Here the task is to tune the thickness of a film with (10-10) faces until the ionisation energy of GaP (wurtzite) is 5.265 eV, within 0.006 eV. The runs are done with PBE in the unnamed code. In this exercise, calculations are limited to 6.7, 10.1, 13.5 and 16.8 Å.

At 6.7 Å, the first calculation gives 5.338 eV. Our first run sat at the end of the range of settings, and its value came out too high. Only settings on one side remain, so we try 10.1 Å next, which gives 5.264 eV. This is within the tolerance, so the search ends here.